For TiVW2N2 (C222_1), we need the biaxial strain in the (001) plane at which its mean nearest-neighbour distance comes to 2.0211 Å within 0.0020 Å. We find it with LDA runs in SIESTA. Runs can only be done at -3, -2, -1 and 0 %.

We start at 0 % and obtain 2.0466 Å. Next comes -1 %, chosen because stretching a crystal usually moves its atoms apart and the value so far is too high. This run gives 2.0337 Å. A straight line through the last two runs reaches the target at about -2.0 %. The nearest available setting is -2 %, which gives 2.0210 Å. The target of 2.0211 Å is thus met within the tolerance after three runs.